The aim here is to find the biaxial strain in the (010) plane at which Si2GeO6 (C2) has a minimum direct gap of 4.515 eV, to within 0.006 eV. The runs were done with PBE in GPAW. Calculations are available only at the following settings: 0, +0.5, +1 and +1.5 %.

Starting from 0 %, the first result is 4.589 eV. The first run sat at one end of the available settings and its value came out too high. That leaves only the settings on one side, so the next run uses +0.5 %, which gives 4.560 eV. A straight-line estimate through the last two runs lands at about +1.28 %. Since +1.5 % is the nearest available setting, that was run next, giving 4.502 eV. The target lies between the results at +0.5 % and +1.5 %, so the next run is at +1 %, between the two. It gives 4.533 eV. Neither +1 % nor +1.5 % gives a result within the tolerance, although these two neighbours enclose the target of 4.515 eV. A straight line between their results reaches the target near +1.29 %. The best available setting is +1.5 %, which gives 4.502 eV.